Which biaxial strain in the (001) plane gives NiAuSn8 (C222) a strain normal to the plane of 1.19 %? We accept any result within 0.10 %. To find out, we run LDA calculations in the unnamed plane-wave code. Only the following settings can be chosen for a run: -2, -1, +1 and +2 %.

We begin at +1 %. The first run gives -0.64 %. The current value is too low. Here the physics helps, since a crystal that is stretched in a plane usually gets thinner across it. The next setting is therefore -1 %. It gives 0.57 %.

Draw a straight line through the last two runs. It reaches the target at about -2.0 %. The nearest available setting is -2 %, which gives 1.18 %. That is what we wanted. The target of 1.19 % is reached within the tolerance, and the search ends after three runs.